The Grüneisen parameter is to be 1.55, within 0.04, for one of 8 crystals of space group P2/m. Candidates are calculated singly with PBEsol, using VASP. Earlier calculations give the formation energy of each candidate, listed below.

| candidate | formation energy (eV/atom) |
|---|---|
| PtSnS4 | -0.23 |
| BaSrBrN | -1.37 |
| SrCaBrN | -1.47 |
| Al2CuAg | -0.07 |
| Al2CuAu | -0.21 |
| Al2CuPt | -0.49 |
| AlNiCu2 | -0.25 |
| PtSnO4 | -1.16 |

Earlier results suggest that, for crystals of space group P2/m, a higher formation energy usually comes with a larger Grüneisen parameter, so we choose accordingly. The first candidate is AlNiCu2. Its Grüneisen parameter comes out at 1.92. Above target, so the next candidate has a lower formation energy. This is Al2CuPt, at -0.49 eV/atom, giving 2.27. The result for Al2CuPt moved away from the target, against the rule of thumb, so the formation energy is not all that counts. The search continues. Since the value exceeds the target, we choose a lower formation energy: BaSrBrN (-1.37 eV/atom), which gives 1.53. This crystal therefore meets the requirement, which ends the search.